## Search over strain along [11-20] under uniaxial stress for a chosen mean nearest-neighbour distance of CaTi4S8 (R-3m)

Which strain along [11-20] under uniaxial stress brings the mean nearest-neighbour distance of CaTi4S8 (R-3m) to 2.4670 Å, give or take 0.0006 Å? The answer comes from PBE calculations in VASP. No values are stored for settings other than -2, -1, 0, +1 and +2 %.

Starting at 0 % gives a value of 2.4623 Å. It is known that stretching a crystal usually moves its atoms apart. With the current value too low, the next setting is +1 %, and it gives 2.4645 Å. A linear estimate from the previous two runs gives about +2.1 %. Next comes +2 %, the nearest available setting, with 2.4668 Å. This is within the tolerance, so the search ends here.